Locating a crystal with a set Young's modulus among crystals of space group C222

Calculations with PET-OMat-S in UPET 0.3.1 are made for one candidate at a time to find which of 11 crystals of space group C222 has a Young's modulus of 269.0 GPa to within 10.0 GPa. Earlier calculations give the following values of formation energy for the candidates.

| candidate | formation energy (eV/atom) |
|---|---|
| TaNb3Si8 | -0.5297 |
| ZnPtSn8 | -0.1157 |
| GaInSb2 | 0.0158 |
| Al2SbAs | -0.2957 |
| NiCu2Ru3Mo2 | 0.1489 |
| ZrTaV2Si8 | -0.4340 |
| TaNb2Si6 | -0.5170 |
| Ti2TaVSi4Ge4 | -0.3884 |
| TaVSi4 | -0.4585 |
| WMo2Si6 | -0.3891 |
| NiAuSn8 | -0.1039 |

Guiding rule, from earlier results for crystals of space group C222: the formation energy and the Young's modulus mostly move in opposite directions, so a higher formation energy points to a lower Young's modulus.

First candidate: GaInSb2. Calculated Young's modulus: 43.3 GPa. Since the result is below target, ZrTaV2Si8 is chosen for its lower formation energy of -0.4340 eV/atom. It gives 269.2 GPa. This is the crystal that was looked for, and the search ends.